The search covers 9 films with (11-20) faces that contain phosphorus, with the goal of an electron affinity of 4.14 eV to within 0.03 eV. Candidates are calculated one by one with AM05 as implemented in SIESTA. The atomic positions and cell shapes were optimized in advance with another method, PBE. For each candidate, the band gap has already been calculated. These values are given in the table that follows.

```
candidate         crystal structure    film  band gap (eV)
GaInP2(11-20)                  P3m1   6.1 Å            1.1
Al4SbAs2P(11-20)                R3m  10.2 Å            0.5
Al3AsP2(11-20)                 P3m1   7.9 Å            1.2
Al2GaP3(11-20)                 P3m1   3.9 Å            2.1
Al5As3P2(11-20)                 R3m   8.0 Å            1.2
In5AsP4(11-20)                  R3m   4.2 Å            1.9
Ga2BiP(11-20)                   R3m   4.2 Å            1.4
In3As2P(11-20)                 P3m1   4.3 Å            1.8
Al2In3P5(11-20)                 R3m   4.1 Å            2.1
```

The choice is guided by earlier results for films with (11-20) faces that contain phosphorus, in which a larger band gap was mostly accompanied by a smaller electron affinity.

1. The search begins with Al2In3P5(11-20), and the calculation gives 3.50 eV.
2. Since the result is below the target, a crystal with a smaller band gap is chosen next. This is Al3AsP2(11-20), whose band gap is 1.2 eV, and its result is 4.13 eV.

This is close enough to the target of 4.14 eV, and the search among the crystals ends here.